### Finding the biaxial strain in the (001) plane that gives Mg2TeSe (I-42d) a target minimum optical phonon frequency

We look for the biaxial strain in the (001) plane that brings the minimum optical phonon frequency of Mg2TeSe (I-42d) to 63 cm⁻¹, with a tolerance of 1 cm⁻¹. Each run uses r2SCAN in the unnamed plane-wave code. Only the settings -2.4, -1.2, 0, +1.2 and +2.4 % are available for runs.

A first calculation at +2.4 % gives 71 cm⁻¹. The first value is too high, and the setting behind it already lies at the edge of the range. The remaining candidates all lie on one side, and 0 % comes next. It yields 68 cm⁻¹. Still short of the target, you push on to −1.2 %. The result is 66 cm⁻¹. A linear estimate from the last two runs points to about −3.0 %. You take the closest setting, −2.4 %, and get 63 cm⁻¹. This lies within the tolerance, so the search stops.

The following table gathers the runs described above, in the order in which they ran.

| strain (%) | min. optical phonon at Γ (cm⁻¹) |
|---|---|
| 2.4 | 71 |
| 0 | 68 |
| −1.2 | 66 |
| −2.4 | 63 |